Which of 8 crystals that contain tin has a maximum zone-centre phonon frequency without LO shift of 156.17 cm⁻¹, within 10.00 cm⁻¹? The maximum zone-centre phonon frequency without LO shift is calculated for one candidate at a time with PET-OMAD-S in UPET 0.3.1.

The mean atomic mass of each candidate is already known:

| candidate | structure | mean atomic mass (u) |
|---|---|---|
| LuRe6Sn6 | P6/mmm | 154 |
| SnPb2Se3 | P-3m1 | 128 |
| SiSn | zinc blende | 73 |
| Si5Ge4Sn | R3m | 55 |
| KSnP | P6_3/mmc | 63 |
| Si7Sn3C2 | P3m1 | 48 |
| ZrSnS4 | I-4 | 56 |
| AuPdSn8 | C222 | 125 |

Earlier results for crystals that contain tin show that a higher mean atomic mass mostly goes with a lower maximum zone-centre phonon frequency without LO shift. This guides the choice among the candidates. The first calculation, for SnPb2Se3, gives 141.89 cm⁻¹. The result is below the target, so a crystal with a lower mean atomic mass comes next. This is AuPdSn8, with 125 u. Its result is 157.07 cm⁻¹. This crystal matches the target. The search ends after two runs.